Target: a mean nearest-neighbour distance of 1.8027 Å for V2Mn2O7 (C2/m), within 0.0007 Å. Setting: strain along [100] under uniaxial stress. Method: PBE in VASP 6.6.1. For this, the options are -1.5, 0, +1.5 and +3 %, with nothing outside that list.

Run one is at +3 % and comes out at 1.8014 Å. Run one used an extreme setting, and its value was too low. That leaves settings on one side only, and +1.5 % comes next, giving 1.8048 Å. None of the available settings works. Results for +1.5 % and +3 % lie on either side of 1.8027 Å, and there is no setting in between. Of the two, +3 % is closer at 1.8014 Å, and a straight-line estimate reaches 1.8027 Å at about +2.4 %.